This search looks among 10 crystals that contain bismuth for one with a Fermi velocity of 10.903 ×10⁵ m/s, within 0.300 ×10⁵ m/s. Candidates are calculated one by one with PBE in ABINIT 10.8.3.

The mean atomic mass is known for all candidates. It is listed below.

```json
[
  {"candidate": "PbBi", "structure": "P4/mmm", "mean atomic mass (u)": 208.1},
  {"candidate": "InBBi2", "structure": "R3m", "mean atomic mass (u)": 135.9},
  {"candidate": "CaZrBi2", "structure": "R-3m", "mean atomic mass (u)": 137.3},
  {"candidate": "InBi", "structure": "rock salt", "mean atomic mass (u)": 161.9},
  {"candidate": "PtBi", "structure": "NiAs type", "mean atomic mass (u)": 202.0},
  {"candidate": "GaAuBi2", "structure": "P4/mmm", "mean atomic mass (u)": 171.2},
  {"candidate": "HgSiBiN", "structure": "P3m1", "mean atomic mass (u)": 112.9},
  {"candidate": "ZnHgBiBr", "structure": "P3m1", "mean atomic mass (u)": 138.7},
  {"candidate": "GaBi", "structure": "R-3m", "mean atomic mass (u)": 139.4},
  {"candidate": "GaBi", "structure": "CsCl type", "mean atomic mass (u)": 139.4}
]
```

Earlier results for crystals that contain bismuth show a trend. Those with a higher mean atomic mass mostly have a higher Fermi velocity. We use this to guide the choice.

For InBBi2, the first candidate, the calculated Fermi velocity is 6.225 ×10⁵ m/s. This is under the target. Next is GaAuBi2, with a higher mean atomic mass of 171.2 u. The result is 9.167 ×10⁵ m/s. By a linear estimate, the target needs a mean atomic mass of about 192.0 u. Among the remaining crystals, PtBi is closest at 202.0 u. Its result is 8.690 ×10⁵ m/s. The result for PtBi went the wrong way. The mean atomic mass is clearly not the only factor. The search goes on. Since the value is too low, we move to a higher mean atomic mass. The candidate is PbBi (208.1 u), which gives 11.005 ×10⁵ m/s. The value fits the target within the tolerance. The search ends after four runs.